Calculations with PBE, run in CP2K, are used to find the pressure that gives Ta (bcc) a Fermi velocity of 6.23 ×10⁵ m/s within 0.01 ×10⁵ m/s. Only the settings 0, 2, 4, 6 and 8 GPa are available for runs.

Starting at 0 GPa, the result is 5.95 ×10⁵ m/s.

The first value, obtained at the extreme setting, falls short of the target. Only one side is left open, and the next run, with 2 GPa, gives 6.02 ×10⁵ m/s.

A straight line through the last two runs reaches the target at about 8.0 GPa. The nearest setting available is 8 GPa, which gives 6.23 ×10⁵ m/s.

Since this is within the tolerance, the search is closed, having taken three runs in total.